Hunting through crystals of space group P4/mmm for a target maximum zone-centre phonon frequency without LO shift

Using MACE-MPA-0 in MACE, I searched 8 crystals of space group P4/mmm for a maximum zone-centre phonon frequency without LO shift of 656 cm⁻¹, within 20 cm⁻¹, one calculation at a time. I started from earlier calculations, which provide the mean nearest-neighbour distance of every candidate, as listed below.

```
candidate   mean nearest-neighbour distance (Å)
Co3Pt2Mo5                                  2.64
La2AlGaS6                                  2.53
La2ScFeO6                                  2.14
ZrSn2Pb3O9                                 2.24
Ti2NiRh                                    2.63
Al5NiW2                                    2.64
NbPb2SbO6                                  2.21
FeNiAu2                                    2.74
```

In earlier results for crystals of space group P4/mmm, a larger mean nearest-neighbour distance is mostly paired with a lower maximum zone-centre phonon frequency without LO shift. I used that pattern to decide which candidate to try.

First up is FeNiAu2, with a maximum zone-centre phonon frequency without LO shift of 192 cm⁻¹.

Falling short of the target, I turned to a crystal with a smaller mean nearest-neighbour distance, NbPb2SbO6 at 2.21 Å. It gives 543 cm⁻¹.

That is too low, so next comes a crystal with a smaller mean nearest-neighbour distance: La2ScFeO6, with 2.14 Å. It gives 664 cm⁻¹.

With this, the search is over: this crystal is the one I was after.